Our task is to find the biaxial strain in the (110) plane for which the mean nearest-neighbour distance of KZnF3 (cubic perovskite) comes to 2.1991 Å, allowing a deviation of 0.0002 Å. The calculations are done with PBEsol in SIESTA 5.4.2. Runs were not possible at arbitrary settings. We could use -1.2, 0, +1.2 and +2.4 % and no others.

We begin at 0 % and obtain 2.1986 Å. The result so far is too low. Since stretching a crystal usually moves its atoms apart, the next setting should lie on the side that corrects this, so we ran +2.4 %, which gave 2.2013 Å. The results at 0 % and +2.4 % bracket the target. A run at +1.2 %, between the two, gives 2.1994 Å. No available setting gives a result within the tolerance. The neighbouring settings 0 % and +1.2 % bracket the target of 2.1991 Å, yet both miss it. Of the two, +1.2 % comes closest, at 2.1994 Å. Interpolating linearly between them, we would expect the target near +0.8 %.